**Searching crystals that contain tellurium for a target elastic constant C13**

Among 14 crystals that contain tellurium, we look for an elastic constant C13 of 36.7 GPa within 0.7 GPa. Candidates are run one after another with Stillinger-Weber in LAMMPS. Known values of the volume per atom, taken from earlier calculations, are given for all candidates in the table.

\begin{tabular}{lrr}
\hline
candidate & structure & volume per atom (Å³) \\
\hline
Zn3CdTe2SeS & P3m1 & 25.894 \\
Hg6Te3Se2S & P3m1 & 30.217 \\
ZnHg4Te4Se & I-4 & 31.428 \\
HgCdTe2 & P-4m2 & 33.840 \\
Cd8TeSe4S3 & P3m1 & 27.297 \\
Zn2Cd2Te3Se & P3m1 & 29.457 \\
Hg6TeS5 & P3m1 & 26.310 \\
Zn3Cd3Te5S & P3m1 & 29.515 \\
Zn6TeSe2S3 & P3m1 & 22.499 \\
Cd5Te4Se & R3m & 32.665 \\
Zn5Te4Se & I-4m2 & 27.219 \\
Hg6Te3SeS2 & P31m & 29.625 \\
Hg3Te2S & I-4m2 & 30.578 \\
Cd5Te4Se & I-4 & 32.620 \\
\hline
\end{tabular}

For crystals that contain tellurium, earlier results mostly pair a larger volume per atom with a lower elastic constant C13. Candidates are picked with this in mind.

We start with Hg3Te2S, which gives 41.3 GPa.

The value lies above the target. Next is Cd5Te4Se (I-4), whose volume per atom of 32.620 Å³ is larger, and it gives 33.3 GPa.

A linear estimate based on the last two results gives a volume per atom of about 31.752 Å³. Of the remaining crystals, ZnHg4Te4Se is closest at 31.428 Å³, and its result is 37.4 GPa.

The search is therefore over: this crystal meets 36.7 GPa.